## Biaxial strain in the (001) plane and the in-plane stress of Si2Ge (C2/m)

Question: at which biaxial strain in the (001) plane does the in-plane stress of Si2Ge (C2/m) reach 3.0 GPa, within 0.4 GPa? Answered by calculations with PET-MAD-S 1.6 in UPET. Restriction: the setting is limited to -3, -1.5, +1.5 and +3 %.

Starting at +3 %: 4.3 GPa.

The value so far is too high. Since more stretching needs more tensile stress, the next setting is +1.5 %, on the side this indicates. It gives 2.2 GPa. The available settings do not reach 3.0 GPa within the tolerance. The bracketing neighbours are +1.5 % and +3 %, and the closer of the two is +1.5 %, with 2.2 GPa. Joining the two results by a straight line, the target corresponds to about +2.1 %.